### Finding the pressure that gives V4CN3 (P3m1) a chosen density

What pressure brings the density of V4CN3 (P3m1) to 5.028 g/cm³? We accept anything within 0.007 g/cm³ and find it with r2SCAN calculations in VASP. Keep in mind that runs are possible only at 0, 1.5, 3 and 4.5 GPa, and at no other setting.

At 3 GPa, our first calculation comes out at 5.016 g/cm³. The result is too low. It helps to recall that pressure raises the density. Following that, we try 4.5 GPa, which gives 5.049 g/cm³. We end up with 3 GPa and 4.5 GPa, two neighbouring settings whose results bracket 5.028 g/cm³ without either falling within the tolerance. The closer one is 3 GPa, at 5.016 g/cm³. A straight line between them crosses the target at about 3.5 GPa.